**The hunt for a set effective electron mass among crystals of space group Amm2 that contain selenium**

Calculations with PBE in VASP are made one candidate at a time, to find which of 12 crystals of space group Amm2 that contain selenium has an effective electron mass of 0.474 mₑ, within 0.020 mₑ.

Previous calculations supply the band gap for all of the candidates, collected here.

```
candidate      band gap (eV)
Ag4SeS                   0.7
Cs2Y2Cd2TeSe5            1.9
Ga4Tl4Te6SeS             0.6
Zr3HfSe8                 0.4
AlGaIn6Se8               0.5
Ga4Au4TeSe6S             0.6
Mg2Zn2SeS3               2.1
CsRbAu2Se2               1.7
Sr2Zr2Se5O               0.4
Zn3CdSe4                 0.8
MgCd3Se4                 0.9
Ga4Tl4TeSe6S             0.6
```

Earlier results for crystals of space group Amm2 that contain selenium show that those with a larger band gap mostly have a smaller effective electron mass, which helps guide the choice.

Starting with Zn3CdSe4, the calculation gives 0.078 mₑ. Below the target, then. Next in line is Zr3HfSe8, chosen for its smaller band gap of 0.4 eV, and it gives 0.574 mₑ. A straight line through the last two results puts the target at a band gap of about 0.5 eV. Of the candidates left, AlGaIn6Se8 comes nearest (0.5 eV), and it gives 0.465 mₑ. This is the crystal the search was looking for, found after three runs.